We look for the pressure that brings the longitudinal speed of sound of CoSi (P2_13) to 7.98 km/s within 0.01 km/s, using PBEsol in VASP 6.6.1. Only 0, 1.5, 3 and 4.5 GPa are available as settings for the runs.

The first run, at 0 GPa, gives 7.77 km/s.

The run at the extreme setting returns a value below the target. This leaves settings on one side only, and the next candidate there is 3 GPa. It yields 7.91 km/s.

A straight line through the last two runs reaches the target at about 4.5 GPa. The nearest available setting, 4.5 GPa, gives 7.98 km/s.

That is close enough to the target 7.98 km/s, and the search ends. It takes three runs in total.